Finding the biaxial strain in the (001) plane at which InP (zinc blende) reaches a given band gap

This search looked for the biaxial strain in the (001) plane that brought the band gap of InP (zinc blende) to 0.57 eV, with a tolerance of 0.01 eV, using PBE+D3 in SIESTA 5.4.2. Calculations could be carried out only at -0.5, 0, +0.5 and +1 %.

Starting at 0 %, the calculated value was 0.63 eV. Being too high, the first result alone did not indicate which way to move. A second run at -0.5 % gave 0.64 eV. The step had moved the value the wrong way. A run on the other side, at +0.5 %, gave 0.57 eV. This met the tolerance, and no further runs were needed. In total, three runs were made.